B2PN (Cmm2): the pressure is sought at which the lattice parameter b equals 6.8108 Å within 0.0400 Å. Runs use PBE+D3(BJ) in VASP 6.6.1. Runs are available only at 0, 1.5, 3, 4.5 and 6 GPa.

The first run, at 0 GPa, gives 7.0803 Å. Pressure usually shortens the lattice parameters. With the value too high, the next run uses 3 GPa and gives 6.5809 Å. By a linear estimate the target lies at about 1.6 GPa. The next run is at the nearest available setting, 1.5 GPa: 6.7841 Å. The target was 6.8108 Å. This result is within tolerance, and the search stops here.